**Screening crystals that contain tin for a chosen minimum direct gap**

Which of these 14 crystals that contain tin has a minimum direct gap of 0.72 eV, within 0.10 eV? To answer that, the candidates were calculated one at a time with HSE06 in the unnamed code. Before these calculations, the structures were relaxed with r2SCAN, which is a different method from the one used for the values here. For each candidate, the mean atomic mass is already known, as listed below.

<table>
<tr><th>candidate</th><th>structure</th><th>mean atomic mass (u)</th></tr>
<tr><td>MgCu2SnSe4</td><td>I-42m</td><td>73.25</td></tr>
<tr><td>GaAgSnS4</td><td>I-4</td><td>60.65</td></tr>
<tr><td>HfSn3O8</td><td>C2/m</td><td>55.22</td></tr>
<tr><td>BeAg2SnSe4</td><td>I-4</td><td>82.42</td></tr>
<tr><td>SrCaSn2O6</td><td>Fm-3m</td><td>46.11</td></tr>
<tr><td>Ba2SnO4</td><td>I4/mmm</td><td>65.34</td></tr>
<tr><td>Mg2GeSnO6</td><td>C2/m</td><td>33.59</td></tr>
<tr><td>SrTi2SnO6</td><td>Amm2</td><td>39.81</td></tr>
<tr><td>MgSiSnO5</td><td>Amm2</td><td>31.39</td></tr>
<tr><td>MgAg2SnS4</td><td>I-42m</td><td>60.87</td></tr>
<tr><td>CdAg2SnSe4</td><td>I-42m</td><td>95.34</td></tr>
<tr><td>SrSn2PbO6</td><td>P4/mmm</td><td>62.82</td></tr>
<tr><td>Cs2Sn2Br3Cl3</td><td>Pmm2</td><td>84.93</td></tr>
<tr><td>Sr6SnO8</td><td>Fm-3m</td><td>51.49</td></tr>
</table>

Among crystals that contain tin, a higher mean atomic mass has mostly gone with a smaller minimum direct gap in earlier results. I used that to guide the choice.

The first candidate is MgSiSnO5, and its minimum direct gap comes out at 4.35 eV.

The result is above the target. I therefore moved to a crystal with a higher mean atomic mass, namely BeAg2SnSe4 (82.42 u), which gives 1.42 eV.

Drawing a straight line through the last two points, the target should lie near a mean atomic mass of 94.61 u. The closest remaining candidate is CdAg2SnSe4 at 95.34 u, which gives 0.70 eV.

That is close enough to 0.72 eV, so the search stops with this crystal.